## Which biaxial strain in the (0001) plane brings ZnO (wurtzite) to the wanted maximum zone-centre phonon frequency without LO shift

I searched for the biaxial strain in the (0001) plane at which the maximum zone-centre phonon frequency without LO shift of ZnO (wurtzite) is 517.28 cm⁻¹, give or take 1.00 cm⁻¹, using PBEsol in VASP. Keep in mind that the calculations can only be done at -0.8, 0, +0.8 and +1.6 %.

First I tried +0.8 % and got 525.11 cm⁻¹. Too high, but with only one run I couldn't tell which way to move. A second run at 0 % gave 532.32 cm⁻¹. A linear estimate from the last two runs gives about +1.67 %. Running at +1.6 %, the nearest setting available, gave 517.40 cm⁻¹. That was close enough, so the search ended after three runs.